**Tuning the volume per atom of Ti2W2Si3Ge (Pmm2) by biaxial strain in the (010) plane**

Task: find the biaxial strain in the (010) plane at which Ti2W2Si3Ge (Pmm2) has a volume per atom of 14.78 Å³ (tolerance 0.03 Å³). Calculations are run with PBEsol in VASP 6.6.1. Calculations can be carried out at -2, -1, 0, +1 and +2 % and at no other settings.

Starting at 0 %, a value of 14.61 Å³ is found. Result so far: too low. It is known that stretching a crystal usually gives it more volume. Accordingly, +2 % was run next and gave 14.94 Å³. The linear estimate is about +1.0 %. Nearest setting: +1 %. Result: 14.78 Å³. The result lies within the tolerance of the target, so the search was ended after three runs.